From a set of 8 crystals of space group P6/mmm, a crystal with a mean nearest-neighbour distance of 3.169 Å, within 0.020 Å, is to be found. For this, PBEsol calculations in VASP 6.6.1 are carried out on one candidate after another. For all candidates, the mean atomic mass is available beforehand, as listed below.

```
candidate	mean atomic mass (u)
LaB2	53.51
SmRu3Si2	84.96
TlSb2	149.30
NbFe6Sn6	87.71
NaPt3B	123.81
LiInC12	18.99
YCr6Ge6	64.36
PrZn3Si2	65.54
```

In earlier results for crystals of space group P6/mmm, the mean nearest-neighbour distances and mean atomic masses mostly rise together: a higher mean atomic mass goes with a larger mean nearest-neighbour distance. The search draws on this.

1. Beginning with YCr6Ge6, the calculation yields a mean nearest-neighbour distance of 2.545 Å.
2. Because the result lies below the target, the choice falls on a crystal with a higher mean atomic mass, namely NaPt3B (123.81 u). The calculated value is 2.264 Å.
3. The value for NaPt3B lies further from the target than before, although the rule of thumb suggested otherwise. Factors other than the mean atomic mass therefore play a role. The search is continued. As the value is too low, a candidate with a higher mean atomic mass is selected, namely TlSb2, with 149.30 u. Its result is 3.173 Å.

With this result inside the tolerance, the search identifies this crystal as the one sought.